## Finding a crystal with the wanted Young's modulus among crystals that contain titanium

Out of 14 crystals that contain titanium, I wanted one whose Young's modulus came to 348.8 GPa within 10.0 GPa. I ran PET-MAD-S 1.6 calculations in UPET, one candidate after another. The mean nearest-neighbour distance of each candidate was already known from earlier calculations:

\begin{tabular}{lrr}
\hline
candidate & structure & mean nearest-neighbour distance (Å) \\
\hline
ZrHfTiN3 & P2\_1/m & 2.207 \\
Li2TiWO6 & P4/m & 1.985 \\
ZrTiSi2 & P2\_1/m & 2.533 \\
Ti4AlInN2 & P-3m1 & 2.290 \\
HfTi2MoN4 & Pmm2 & 2.146 \\
TiWPC & R3m & 2.229 \\
TiAlIrRu & P4mm & 2.610 \\
TiW2CN2 & P-6m2 & 2.161 \\
HfTi5C3N3 & Cm & 2.125 \\
TiWSn4 & Fdd2 & 2.824 \\
Ti2VCN2 & P3m1 & 2.086 \\
Ti3NbSi4 & Pmmm & 2.593 \\
TiNbAl6 & P4/mmm & 2.709 \\
Ti4InSbC2 & P-6m2 & 2.344 \\
\hline
\end{tabular}

Among crystals that contain titanium, earlier results showed mean nearest-neighbour distance and Young's modulus mostly moving in opposite directions: a larger mean nearest-neighbour distance usually meant a lower Young's modulus. This guided the choice.

My first pick was TiW2CN2, with a result of 475.7 GPa. Since the value was too high, I went for ZrTiSi2, with a larger mean nearest-neighbour distance of 2.533 Å. It came out at 227.8 GPa. From a linear estimate based on the last two results, the target corresponded to a mean nearest-neighbour distance of roughly 2.351 Å. The closest remaining candidate was Ti4InSbC2, at 2.344 Å, which gave 208.3 GPa. The step to Ti4InSbC2 led away from the target, against expectation, so the mean nearest-neighbour distance did not tell the whole story. The search continued. Since the value was too low, I went for ZrHfTiN3, with a smaller mean nearest-neighbour distance of 2.207 Å. It came out at 344.6 GPa. The result was within the tolerance, so the search among the crystals ended here after four runs.